Among 12 films that contain hydrogen, we look for one with an ionisation energy of 5.46 eV, to within 0.10 eV. Candidates are calculated one after another with PBEsol in the unnamed code. From earlier calculations, the candidates have the following band gaps:

| candidate | crystal structure | film | band gap (eV) |
|---|---|---|---|
| Cs2PtH3F3(110) | Fmm2 | 6.2 Å | 2.70 |
| LiH(110) | rock salt | 4.2 Å | 2.54 |
| Cs2PtH2Br4(110) | – | 8 Å, H at the surface | 2.57 |
| ScZn2Te3H(11-20) | P-6m2 | 9.7 Å | 0.50 |
| CaPbH4(100) | Pmn2_1 | 5.4 Å | 0.88 |
| RbGaSbH(11-20) | P3m1 | 6.5 Å | 1.07 |
| Li2HIO(001) | Pnma | 13.0 Å | 3.85 |
| Li2HCl(10-10) | R-3m | 4.8 Å | 3.46 |
| MgH2(100) | rutile | 15.6 Å | 3.05 |
| SrCdSnH2(11-20) | P3m1 | 14.2 Å | 0.24 |
| LaH3(110) | Fm-3m | 7.8 Å | 0.90 |
| Li4HN(110) | I4_1/a | 3.4 Å | 1.28 |

For films that contain hydrogen, earlier results link band gap and ionisation energy: where the band gap is larger, the ionisation energy is mostly higher. This trend guides the choice.

The first candidate is RbGaSbH(11-20), with an ionisation energy of 3.87 eV. Too low, so we move to a larger band gap. For Cs2PtH3F3(110), with 2.70 eV, the result is 5.44 eV. This crystal is the one sought, and the search ends.